## Matching a required effective hole mass within a set of crystals of four elements

Calculations with PBEsol in VASP were run on one candidate at a time to find which of 13 crystals of four elements had an effective hole mass of 1.600 mₑ, within 0.070 mₑ. The crystal structures had been relaxed with PBE before these calculations. For each candidate, band gap was available from earlier calculations and is shown here.

```
candidate     structure  band gap (eV)
Mg4Cu4AsP3        P-43m           0.46
Li4Ag4S3O          Imm2           1.27
Zr3Hf3Ge2O16         C2           4.09
HfSi2SnO8          Cmmm           2.48
MgZn2CdO4         P-42m           0.72
NaCrTeS4           P2/m           0.47
Mg2SiGeO6            R3           4.34
BaAl2SnO6            R3           1.70
Li2CdSiTe4          I-4           1.62
MgZnCdTe3          P3m1           0.89
Mg4Si3GeN8           P1           3.47
InHgAsS3             Cc           0.83
Y2ScInN4            R3m           0.80
```

Candidates were picked using a trend seen in earlier results for crystals of four elements, where those with a larger band gap mostly showed a larger effective hole mass.

Starting with Li4Ag4S3O, the result was 1.216 mₑ.

Being too low, the value called for a crystal with a larger band gap. BaAl2SnO6, at 1.70 eV, was chosen and gave 1.341 mₑ.

A straight line through the last two results gave about 2.59 eV for the band gap at the target. The candidate left closest to this was HfSi2SnO8, at 2.48 eV, and it gave 1.550 mₑ.

This crystal was accepted as the one sought, which ended the search.